The aim is to identify which of 14 crystals that contain calcium has a band gap of 1.83 eV, to within 0.20 eV. The band gap is calculated with revTPSS in VASP 6.6.1, one candidate at a time. For each candidate, the formation energy has been determined in previous calculations, as summarised in the table below.

```
candidate           formation energy (eV/atom)
Ca2ZrTiO6 (P4/mmm)                       -3.12
Ca3Ag3As2P (P-62m)                       -0.79
Ca2TaAlO6 (P4/mmm)                       -3.02
Ca2Bi (I4/mmm)                           -0.81
Ca2NbAlO6 (Fm-3m)                        -2.94
CaGe2 (R-3m)                             -0.56
SrCaO2 (P4/mmm)                          -2.84
CaO (rock salt)                          -3.02
CaGe2 (CdI2 type)                        -0.54
SrCaTeS (R3m)                            -1.99
CaBr2 (fluorite)                         -2.13
CaPb3 (Cu3Au type)                       -0.36
Ca3Al (Fm-3m)                            -0.03
Ca2MgP2O8 (R-3m)                         -2.73
```

In selecting candidates, use is made of the observation, based on earlier results for crystals that contain calcium, that a higher formation energy is mostly associated with a smaller band gap.

The search begins with Ca2TaAlO6, for which the calculation gives 1.60 eV. Since the result falls short of the target, the next candidate is chosen with a lower formation energy. This is Ca2ZrTiO6, with a formation energy of -3.12 eV/atom, and its calculation yields 1.75 eV. As this value is within the tolerance of the target, the search is concluded, and this crystal is the one sought.